# Finding the biaxial strain in the (11-20) plane that gives YAlPd (P-62m) a chosen mean nearest-neighbour distance

For YAlPd (P-62m), I searched for the biaxial strain in the (11-20) plane that gives a mean nearest-neighbour distance of 2.769 Å within 0.002 Å, using calculations with PBE in Quantum ESPRESSO. My calculations are limited to the settings -3, -2, -1 and 0 %.

The first calculation was at 0 %, and the result was 2.787 Å.

The value so far was too high. Since stretching a crystal usually moves its atoms apart, I moved to −1 %, which gave 2.769 Å.

The result is within the tolerance, which ended the search after two runs.